Search over strain along [001] under uniaxial stress for CdSe (zinc blende), target volume per atom 28.101 Å³ within 0.006 Å³, using PBEsol in Quantum ESPRESSO. Choice of setting is restricted to -2.4, -1.6, -0.8 and 0 %.

At -1.6 % the result is 28.147 Å³. The value is too high. Since stretching a crystal usually gives it more volume, the next setting is -2.4 %, which gives 28.104 Å³. That meets the target of 28.101 Å³ within tolerance after two runs. Search complete.